For InBP2 (R3m), we search for the pressure at which the volume per atom equals 17.1 Å³ within 0.1 Å³. All runs use PBE+D3 in CP2K. Runs are possible at 0, 1.5, 3, 4.5 and 6 GPa, and at no other setting.

We begin with 0 GPa. The result is 18.3 Å³. We know that pressure lowers the volume per atom. With the current value too high, this points to 3 GPa, which yields 17.6 Å³. Through the last two results, a straight line hits the target near 5.1 GPa. At 4.5 GPa, the nearest setting we can use, we get 17.3 Å³. A straight line through the last two runs reaches the target at about 5.5 GPa. The nearest available setting, 6 GPa, gives 17.0 Å³. The result meets the target 17.1 Å³ within the tolerance, and we stop here after four runs.